## Finding the pressure that gives Sr2TiSnO6 (I4/m) a specified change in volume per atom

At which pressure does the change in volume per atom of Sr2TiSnO6 (I4/m) come to -2.452 %, within 0.200 %? Calculations with SevenNet-0, carried out in SevenNet, are used to answer this. Only the settings 2, 4, 6 and 8 GPa are available for the runs.

The initial calculation at 2 GPa yields -1.278 %. The first run, at the extreme setting, gave a value that was too high, which leaves only one direction open. The run at 4 GPa comes next and yields -2.465 %. This result is acceptable within the tolerance, which ends the search.